## Searching crystals that contain aluminium for a target maximum zone-centre phonon frequency without LO shift

We want to find, among 16 crystals that contain aluminium, one with a maximum zone-centre phonon frequency without LO shift of 867 cm⁻¹, give or take 20 cm⁻¹. Candidates are calculated one after another with PET-OMat-S in UPET 0.3.1.

The table below lists the volume per atom for each candidate, taken from earlier calculations.

```
candidate   structure  volume per atom (Å³)
TiAl2Co2       I4/mmm                 13.42
Ta2AlC3          Cmcm                 10.83
AlGa4As5          I-4                 23.76
Al3Co4Si           R3                 11.75
AlCoNiPt         Pmm2                 12.72
ZnAl4Pd          I422                 16.26
Al5CoNi2Ru       Pmm2                 15.05
TaAlCu2          P4mm                 14.18
AlNiCuAu        F-43m                 13.66
AlGa6Sb7          R3m                 30.05
Al2FeBi3O9     P4/mmm                 11.01
Al2InBi3       P6/mmm                 28.31
YAl7N8         P4/mmm                  9.48
Mn3AlC          Pm-3m                 10.96
Al3BiSb2        I-4m2                 31.28
Al6As5N          P3m1                 21.25
```

For crystals that contain aluminium, previous results suggest that the maximum zone-centre phonon frequency without LO shift is usually lower when the volume per atom is larger. This steers the search. Starting with Ta2AlC3, the result is 700 cm⁻¹. The value falls short of the target, which points to a smaller volume per atom. The next candidate is YAl7N8, with 9.48 Å³, giving 862 cm⁻¹. This crystal is the one sought, which ends the search after two runs.